The question here is at which thickness of a film with (110) faces the electron affinity of CdSe (zinc blende) reaches 3.839 eV, to within 0.040 eV. We answer it with PBEsol+D3(BJ) calculations in PySCF 2.15.1. Keep in mind that a different method, PBEsol, was used to relax the crystal structures before these calculations were done. Only a fixed set of settings is available for the runs, namely 4.3, 8.6, 12.9 and 17.2 Å.

At 8.6 Å, the starting point, the calculation yields 4.351 eV. The value is above the target. With only one point we cannot yet say in which direction to move, so we try 17.2 Å next and get 4.708 eV. The change went in the wrong direction, so the next run is at 4.3 Å, on the opposite side, giving 3.824 eV. This result meets the target within the tolerance, so we stopped the search at this point.